### Reaching a set band gap in AlGa3In2As6 (Cm) by changing the share of Ga replaced by B

For AlGa3In2As6 (Cm), which share of Ga replaced by B brings the band gap to 0.300 eV, within 0.020 eV? We calculate it with r2SCAN, using GPAW. Before these calculations, the structures had been relaxed with PBEsol. Any run has to use one of 0, 33.3, 66.7 and 100 %. Settings in between are not available.

We start at 33.3 % and get 0.635 eV. That is too high. One run does not tell us which way to go, so we try 66.7 % next and get 0.446 eV. A straight line through the last two runs reaches the target at about 93 %. The nearest available setting is 100 %, and it gives 0.305 eV. The result matches 0.300 eV within the tolerance, which ends the search after three runs.